## Finding the biaxial strain in the (010) plane that gives Ta3WS8 (Imm2) a chosen volume per atom

Calculations with LDA, run in SIESTA, can tell us at which biaxial strain in the (010) plane the volume per atom of Ta3WS8 (Imm2) comes to 16.609 Å³, within a tolerance of 0.060 Å³. It helps to keep in mind that the calculations cover just -2.4, -1.2, 0, +1.2 and +2.4 %, and nothing beyond these settings.

The search opens at 0 %, with a result of 17.271 Å³. With the current result too high, physics offers a clear hint: stretching a crystal usually gives it more volume. Following that hint, the search moves to -2.4 %, which gives 16.634 Å³. The value now falls within the accepted range around the target, so the search is complete after two runs.